CuI (zinc blende): the biaxial strain in the plane normal to [111] at which a target shortest interatomic distance is reached

It is to be determined at which biaxial strain in the plane normal to [111] a shortest interatomic distance of 2.544 Å ± 0.001 Å is obtained for CuI (zinc blende). LDA calculations are run in the unnamed code for this. Runs can be performed at the following settings only: -2.5, -1.67, -1.25, -0.83, 0, +0.42, +0.83, +1.25, +1.67, +2.08 and +2.5 %.

At 0 %, a value of 2.538 Å is found in the first run. Because stretching a crystal usually moves its atoms apart, a value that is too low indicates on which side the next setting should lie. The setting +0.42 % was taken and yielded 2.541 Å. Linear estimation from the last two runs points to about +0.84 %, so +0.83 % is used as the nearest setting. This yields 2.544 Å. The target of 2.544 Å is reached within the tolerance. No further settings were tried.

A complete list of the runs described above is given in the following table, in order of execution.

| strain (%) | shortest distance (Å) |
|---|---|
| 0 | 2.538 |
| 0.42 | 2.541 |
| 0.83 | 2.544 |